**Finding the pressure that gives BaTiO3 (P4mm) a chosen lattice parameter a**

The aim here is a lattice parameter a of 3.992 Å for BaTiO3 (P4mm), to within 0.002 Å, by adjusting the pressure. Each trial is a calculation with PET-OMat-S in UPET 0.3.1. The calculations can only be carried out at a fixed set of settings, namely 0, 2.5, 5 and 7.5 GPa.

A first calculation at 0 GPa yields 3.998 Å. It is known that pressure usually shortens the lattice parameters. Because the result obtained so far is too high, the next run uses 2.5 GPa, and it yields 3.991 Å. The target of 3.992 Å has now been reached closely enough, and the search finishes after two runs. Between the calculated points, the exact value of 3.992 Å would fall at roughly 2.14 GPa.